### Search over pressure for a target Grüneisen parameter of Al4C3 (R-3m)

This search looks for the pressure that gives Al4C3 (R-3m) a Grüneisen parameter of 1.124 ± 0.010. The runs are made with PBEsol in VASP. The available settings are limited to 0, 5, 10, 15 and 20 GPa.

The first run is at 0 GPa and gives 1.191. The first run used a setting at one end of the range. Its value was too high. Only settings on one side remain. The next run uses 10 GPa. It gives 1.073.

The linear estimate from the last two runs is about 5.7 GPa. The next run uses the nearest available setting, 5 GPa, and gives 1.130. This is within the tolerance. The search ends.

The table lists each run described above, in order.

```
pressure (GPa)  Grüneisen parameter at 300 K
0                                      1.191
10                                     1.073
5                                      1.130
```